Searching crystals that contain manganese for a given bulk modulus

The bulk modulus is to be 173 GPa, within 5 GPa, for one of 10 crystals that contain manganese. Candidates are calculated singly with PET-OMat-S, using UPET 0.3.1.

Earlier calculations give the volume per atom of each candidate, listed below.

```json
[
  {"candidate": "MnFeCo2", "structure": "Cmm2", "volume per atom (Å³)": 11.29},
  {"candidate": "Ti3TaMn4", "structure": "Fmmm", "volume per atom (Å³)": 13.55},
  {"candidate": "MnCrSi2", "structure": "Pmn2_1", "volume per atom (Å³)": 11.88},
  {"candidate": "MnFe2Ni5Pt4", "structure": "Pmm2", "volume per atom (Å³)": 12.76},
  {"candidate": "LaMnCrGe2", "structure": "I-4m2", "volume per atom (Å³)": 18.91},
  {"candidate": "MnPdS2", "structure": "Pmm2", "volume per atom (Å³)": 19.30},
  {"candidate": "TiMnPb2O6", "structure": "P4/mmm", "volume per atom (Å³)": 12.25},
  {"candidate": "Mn2HgSn", "structure": "Pmmm", "volume per atom (Å³)": 18.04},
  {"candidate": "Nb2MnGe", "structure": "Ama2", "volume per atom (Å³)": 15.50},
  {"candidate": "Mn2TeS", "structure": "R-3m", "volume per atom (Å³)": 19.09}
]
```

For crystals that contain manganese, earlier results show the bulk modulus is mostly lower where the volume per atom is larger. That points the way.

The first candidate is Ti3TaMn4. Its bulk modulus comes out at 181 GPa.

The result is too high, so a crystal with a larger volume per atom comes next: Nb2MnGe, with a volume per atom of 15.50 Å³. It gives 174 GPa.

This is the crystal we were looking for, so the search ends here.